Selecting from crystals of four elements by maximum zone-centre phonon frequency without LO shift

Which of 9 crystals of four elements has a maximum zone-centre phonon frequency without LO shift of 224.6 cm⁻¹, within 20.0 cm⁻¹? We calculate the maximum zone-centre phonon frequency without LO shift with PET-OMat-S in UPET 0.3.1, one candidate at a time. The starting point is the bulk modulus of each candidate, which earlier calculations supply as follows.

```
candidate,structure,bulk modulus (GPa)
Hg8Te3Se4S,P3m1,38.29
Hg2SnTe2Se,P-3m1,43.17
TiTaNb2C4,P2/m,284.40
Al4Ni3Cu2Pt,P3m1,138.44
Al2GaAs2N,P3m1,75.39
Hf2NbVO8,Cmm2,201.10
GaB5As3P3,P3m1,123.54
Ga5Sb2As2P,R3m,53.81
InNiAuSn,P3m1,85.64
```

For crystals of four elements, previous results indicate that bulk modulus and maximum zone-centre phonon frequency without LO shift mostly rise together, so that a higher bulk modulus points to a higher maximum zone-centre phonon frequency without LO shift. This serves as a guide in the search. We begin with Al2GaAs2N, which gives 661.8 cm⁻¹. The value lies above the target. We therefore choose Hg8Te3Se4S, with a lower bulk modulus of 38.29 GPa, and obtain 230.0 cm⁻¹. With this crystal the search reaches its goal. It takes two runs in all.